Target: a density of 4.955 g/cm³ within 0.010 g/cm³ for NaInSe2 (R-3m). Variable: biaxial strain in the (0001) plane. Calculations: PBE+rVV10L, VASP. The admissible settings are 0, +1.2, +2.4 and +3.6 %, and no others.

At 0 %, the first run gives 5.036 g/cm³. The value is too high. Given that stretching a crystal usually lowers its density, the appropriate next setting is +2.4 %. The run with +2.4 % gives 4.889 g/cm³.

The last two runs, joined by a straight line, put the target near +1.3 %. Run at +1.2 %, the closest available: 4.961 g/cm³. The result lies within the tolerance around the target 4.955 g/cm³. The search stops after three runs.